Setting the share of P replaced by N to reach a wanted lattice parameter a for GaP (zinc blende)

We want the share of P replaced by N that brings the lattice parameter a of GaP (zinc blende) to 5.51 Å, with a tolerance of 0.05 Å. To find it, we run calculations with CHGNet 0.3.0 in the chgnet package at several settings. Keep in mind that results can be obtained for 0, 25, 50 and 100 % only, so those are the settings we can check.

At 50 %, the first calculation gives 5.04 Å. Since the result is too low and one point says nothing about the trend, we also try 100 %. This gives 4.54 Å.

A linear estimate from the last two runs puts the target at roughly 3 %. The nearest setting we can use is 0 %, which gives 5.50 Å. This is within the tolerance, so the search ends here.